Matching a target electron affinity within a set of films that contain cadmium

We want to find which of 12 films that contain cadmium has an electron affinity of 4.172 eV, within 0.040 eV. We calculate the electron affinity for one candidate at a time with r2SCAN in VASP 6.6.1.

Earlier calculations supply the mean nearest-neighbour distance for all candidates, and I list them here.

<table>
<tr><th>candidate</th><th>crystal structure</th><th>film</th><th>mean nearest-neighbour distance (Å)</th></tr>
<tr><td>CdHgSeS(11-20)</td><td>R3m</td><td>8.5 Å</td><td>2.5205</td></tr>
<tr><td>Cd2PCl(11-20)</td><td>P3m1</td><td>4.3 Å</td><td>2.4690</td></tr>
<tr><td>CdTe(10-10)</td><td>wurtzite</td><td>11.9 Å</td><td>2.7906</td></tr>
<tr><td>ZnCdO2(11-20)</td><td>P3m1</td><td>5.1 Å</td><td>1.9631</td></tr>
<tr><td>HgCdTe2(11-20)</td><td>P3m1</td><td>6.9 Å</td><td>2.7870</td></tr>
<tr><td>CdCl2(001)</td><td>Pnnm</td><td>5.8 Å</td><td>2.4568</td></tr>
<tr><td>Cd2TeSe(010)</td><td>Pmn2_1</td><td>8.9 Å</td><td>2.6765</td></tr>
<tr><td>Cd4HgS5(11-20)</td><td>R3m</td><td>4.1 Å</td><td>2.4647</td></tr>
<tr><td>CaCd2P2(11-20)</td><td>P-3m1</td><td>6.4 Å</td><td>2.6592</td></tr>
<tr><td>CdHg2Te3(11-20)</td><td>P3m1</td><td>4.6 Å</td><td>2.7633</td></tr>
<tr><td>Cd3Se2S(100)</td><td>Imm2</td><td>8.6 Å</td><td>2.5392</td></tr>
<tr><td>CdHgTeS(11-20)</td><td>R3m</td><td>8.9 Å</td><td>2.5879</td></tr>
</table>

Among films that contain cadmium, a larger mean nearest-neighbour distance mostly goes with a smaller electron affinity, according to earlier results. This guides which candidate I pick next. We start with CdHg2Te3(11-20), whose electron affinity comes out at 3.571 eV. The value falls short of the target. We therefore try CdCl2(001), which has a smaller mean nearest-neighbour distance of 2.4568 Å, and obtain 4.518 eV. The last two results suggest, by a straight line, a mean nearest-neighbour distance of about 2.5688 Å for the target. Among the candidates left, CdHgTeS(11-20) (2.5879 Å) is nearest, and its result is 4.156 eV. The search stops here, after three runs, because this crystal meets the target closely enough.